**AlB2N3 (Fmm2): setting the minimum direct gap by pressure**

At which pressure does the minimum direct gap of AlB2N3 (Fmm2) reach 4.970 eV, within 0.010 eV? Calculations with G0W0@PBE in VASP 6.6.1 answer this. Geometries come from an earlier relaxation with r2SCAN+rVV10. Runs are possible only at 0, 1, 2 and 3 GPa.

At 0 GPa, the first run gives 5.122 eV.

With the first run at a limit of the range and its value too high, the remaining choices all lie on one side. The run at 2 GPa yields 4.975 eV. This falls within the tolerance, so the search for 4.970 eV ends with two runs.